So, for Zn6SeS5 (P-4m2): which share of S replaced by Te brings its lattice parameter a to 4.13 Å, to within 0.02 Å? We'll work it out with LDA, using CP2K 2026.2. Keep in mind that the choices are 0, 40, 60, 80 and 100 %. We can't do a run at any other setting.

We start at 60 % and get 4.05 Å. That's too low, and from one run we can't tell which way to go, so we try 40 %. It gives 3.97 Å. If you draw a straight line through the last two points, it reaches the target near 80 %. So we go to 80 %, the closest available, and get 4.14 Å. That's within the tolerance of the target, so we can stop here.